Among 15 crystals of four elements, which has a maximum zone-centre phonon frequency without LO shift of 969 cm⁻¹, within 30 cm⁻¹? We calculate the maximum zone-centre phonon frequency without LO shift for one candidate after another with PBEsol in the unnamed code.

For each candidate, the mean nearest-neighbour distance from earlier calculations is:

\begin{tabular}{lr}
\hline
candidate & mean nearest-neighbour distance (Å) \\
\hline
Si4GePbN8 (Pm) & 1.77 \\
Al2GaSb2As (P3m1) & 2.56 \\
Zr2SiGeO8 (Cmm2) & 1.87 \\
Li2WSnO6 (P4/m) & 2.00 \\
Ni4CuSn2Sb (I4/mmm) & 2.48 \\
GaCuHg2Se4 (I-4) & 2.46 \\
TiCo3Rh3Mo (P4mm) & 2.54 \\
MgH2SeO5 (C2/c) & 1.48 \\
AuPdSnSb (P3m1) & 2.75 \\
Na6WSnO8 (P2) & 2.09 \\
ZrHfTi2Si4 (Pm) & 2.52 \\
AlGaInP3 (P6\_3mc) & 2.39 \\
RbLuAsI (R3m) & 3.02 \\
Zn2Ni2AsP (P4mm) & 2.35 \\
TiIr2WO8 (Immm) & 1.95 \\
\hline
\end{tabular}

The choice is guided by a trend seen in earlier results for crystals of four elements: a larger mean nearest-neighbour distance mostly comes with a lower maximum zone-centre phonon frequency without LO shift. Start with AuPdSnSb. The result is 187 cm⁻¹. The result is below target, so a smaller mean nearest-neighbour distance is called for. Zn2Ni2AsP has 2.35 Å and comes out at 277 cm⁻¹. The result falls short of the target. We therefore choose TiIr2WO8, whose mean nearest-neighbour distance is smaller (1.95 Å), and obtain 745 cm⁻¹. From the last two results, a linear estimate gives a mean nearest-neighbour distance of roughly 1.76 Å. Among the candidates left, Si4GePbN8 is nearest with 1.77 Å. The result is 983 cm⁻¹. The result meets the target of 969 cm⁻¹, so this is the crystal that was looked for.